Among 8 crystals of space group P-3m1 that contain oxygen, we looked for a crystal with an elastic constant C13 of 107 GPa, within 3 GPa. Each candidate was calculated separately with MACE-MPA-0+D3(BJ) in MACE 0.3.16.

Before the search began, we collected the mean nearest-neighbour distance of each candidate from earlier calculations, as shown in the table.

```
candidate	mean nearest-neighbour distance (Å)
BaHfP2O8	1.70
GaInCu2O4	1.92
ZnH2O2	1.21
BaHfAs2O8	1.83
Sc2CdSnO6	2.05
Sr3ZrTi2O9	2.13
BaSr2ZrTi2O9	2.15
BaHfSb2O8	1.98
```

Among crystals of space group P-3m1 that contain oxygen, earlier results indicated that the elastic constant C13 was mostly higher where the mean nearest-neighbour distance was larger. The search was guided by this. First, BaHfAs2O8 was calculated, giving an elastic constant C13 of 30 GPa. That was too low, so a crystal with a larger mean nearest-neighbour distance came next: BaSr2ZrTi2O9, whose mean nearest-neighbour distance was 2.15 Å. It gave 105 GPa. That result matched 107 GPa within the tolerance, so the search stopped after two runs.